The aim is a crystal with an ionisation energy of 5.90 eV, within 0.10 eV, chosen from 15 films that contain zinc. Candidates are calculated one by one with HSEsol in VASP. For the structures I relied on a prior relaxation with PBE, a separate method from the one behind these numbers.

Earlier calculations give me the band gap for each candidate, as follows.

| candidate | crystal structure | film | band gap (eV) |
|---|---|---|---|
| MgZnO2(11-20) | R3m | 9.8 Å | 3.39 |
| Na2ZnHgSb2(100) | – | 9 Å, Hg at the surface | 0.23 |
| Na2MgZnSb2(100) | – | 9 Å, Mg at the surface | 0.87 |
| ZnTe(110) | zinc blende | 6.6 Å | 2.40 |
| MgZnSn2O6(0001) | – | 10 Å, Zn at the surface | 4.07 |
| ZnHg2Te3(010) | Imm2 | 13.8 Å | 1.13 |
| Zn3Se2S(10-10) | P6_3mc | 3.4 Å | 3.33 |
| ZnCdTe2(11-20) | P3m1 | 4.5 Å | 3.17 |
| ZnCd2S3(100) | I-4m2 | 8.1 Å | 2.72 |
| ZnS(10-10) | P6_3mc | 16.7 Å | 2.86 |
| Na2ZnSnSb2(100) | – | 9 Å, Sn at the surface | 0.77 |
| ZnSnAs2(11-20) | P3m1 | 6.3 Å | 0.50 |
| MgZnSeS(11-20) | P3m1 | 6.1 Å | 3.62 |
| HgZnTe2(11-20) | P3m1 | 6.8 Å | 2.10 |
| Zn2SeS(10-10) | P6_3mc | 6.8 Å | 2.61 |

Earlier results tell me that, for films that contain zinc, the ionisation energy mostly follows the band gap. This guides which candidate I try next.

1. My first choice is Zn2SeS(10-10), with a result of 6.39 eV.
2. Since the value lies above the target, I choose a crystal with a smaller band gap. This is HgZnTe2(11-20) (2.10 eV), which gives 5.90 eV.

The result lies within the tolerance of the target, which makes this the crystal I wanted.